Which of 9 crystals that contain tellurium has a density of 3.673 g/cm³, within 0.200 g/cm³? To find out, the density is calculated with PBE in the unnamed plane-wave code, one candidate at a time.

What is known in advance is the mean atomic mass of each candidate, given in the following table.

```
candidate	mean atomic mass (u)
HgTe (Imm2)	164
HfMoTe5 (P3m1)	130
LaTe4 (P4mm)	130
BiTe3 (R-3m)	148
TiTe (P6/mmm)	88
Rb2P2Te (Pmmm)	72
Be2Te (rutile)	49
Bi4Te (R32)	193
HgTe (P-43m)	164
```

Earlier results for crystals that contain tellurium show that those with a higher mean atomic mass mostly have a higher density. This guides the choice of the next candidate. The first candidate is Bi4Te, with a density of 7.554 g/cm³. The value is above the target, so the next choice is TiTe, with a lower mean atomic mass of 88 u, and it gives 5.224 g/cm³. The result is too high. Aiming lower, we pick a candidate with a lower mean atomic mass, namely Be2Te with 49 u, and obtain 3.740 g/cm³. The value lies within the tolerance, which makes this crystal the answer to the search.